We screen 12 crystals that contain silicon for a Young's modulus of 295.63 GPa, allowing 9.00 GPa, with sequential PET-OMAD-S calculations in UPET 0.3.1. The table below gives the formation energy of every candidate from earlier calculations.

```
candidate    structure  formation energy (eV/atom)
WMoSi2Ge2         Amm2                      -0.312
BaSi2        CdI2 type                      -0.412
NbV3SiC3          Immm                      -0.075
Si3Ge5Sn2          R3m                       0.071
AlAgSiTe3Se         P1                      -0.256
HfNbSi4           Amm2                      -0.599
Ti2WSi5Ge           C2                      -0.538
Ta3SiGe5            C2                      -0.358
Si7Ge3             R3m                       0.009
HfTiSi2Ge2        F222                      -0.548
Si5Ge7Sn2         Imm2                       0.043
TaNbSi4           F222                      -0.615
```

The choice of candidates follows a trend seen in earlier results for crystals that contain silicon. In these, a higher formation energy usually comes with a lower Young's modulus.

1. AlAgSiTe3Se comes first, with a calculated Young's modulus of 47.15 GPa.
2. A lower formation energy should raise the result, so we calculate TaNbSi4, with -0.615 eV/atom, and find 292.78 GPa.

This crystal fulfils the criterion, which concludes the search.